**Finding the share of Ti replaced by Nb at which TiAl3 (Cu3Au type) reaches a target density**

The density of TiAl3 (Cu3Au type) should come to 4.04 g/cm³, within 0.06 g/cm³. Calculations in GPAW with r2SCAN show at which share of Ti replaced by Nb this happens. Runs are possible only at 0, 25, 50, 75 and 100 %.

At 0 %, the first result is 3.45 g/cm³. The first run sits at an end of the available range, and its value is too low. This leaves settings on one side only. The next run uses 50 % and gives 4.03 g/cm³. This lies within the tolerance, so the search ends after two runs.